### Determination of the biaxial strain in the (0001) plane that sets the volume per atom of CoNiSi4 (R-3m)

To find the biaxial strain in the (0001) plane giving CoNiSi4 (R-3m) a volume per atom of 12.490 Å³ (tolerance 0.020 Å³), a series of PET-MAD-S 1.6 calculations was run in UPET. Permitted settings for the runs: -2.4, -1.6, -0.8 and 0 %.

The search starts at 0 %, with a result of 12.645 Å³. The last value is too high. Because stretching a crystal usually gives it more volume, the search moves to -0.8 %. The result there is 12.503 Å³. This is within the tolerance, and the search ends.